I searched 11 crystals of three elements for one with a density of 5.828 g/cm³, allowing 0.100 g/cm³ either way. The density of each candidate came from a separate vdW-DF-C09 calculation in SIESTA. For each candidate, the mean atomic mass is already known, as listed below.

| candidate | structure | mean atomic mass (u) |
|---|---|---|
| ZrGeO4 | I-4m2 | 38 |
| ZnSiN2 | R3m | 30 |
| Hf3Ge3N8 | R3 | 62 |
| PtRh2Mo | Pmm2 | 124 |
| SrZrTe6 | Amm2 | 118 |
| SrFeO3 | cubic perovskite | 38 |
| KGaO2 | R-3m | 35 |
| ReMo3S8 | Pmm2 | 61 |
| SrAuAs | P6_3/mmc | 120 |
| AlInS2 | C2/c | 51 |
| Bi4SeS5 | Pm | 108 |

Among crystals of three elements, a higher mean atomic mass has mostly gone with a higher density in earlier results. I used that to guide the choice.

The first candidate is Hf3Ge3N8, and its density comes out at 7.705 g/cm³. The value is too high. Going to a lower mean atomic mass leads to ZrGeO4 at 38 u, which gives 4.943 g/cm³. The last two results, joined by a straight line, reach the target at a mean atomic mass near 46 u. AlInS2 is the nearest remaining candidate, at 51 u, and comes out at 3.789 g/cm³. The result for AlInS2 moved away from the target, against the rule of thumb, so the mean atomic mass is not all that counts. The search goes on. Since the value falls short, the next candidate is ReMo3S8, whose mean atomic mass of 61 u is higher. The result is 5.890 g/cm³. This is close enough to the target of 5.828 g/cm³, so the search ends here, after four runs.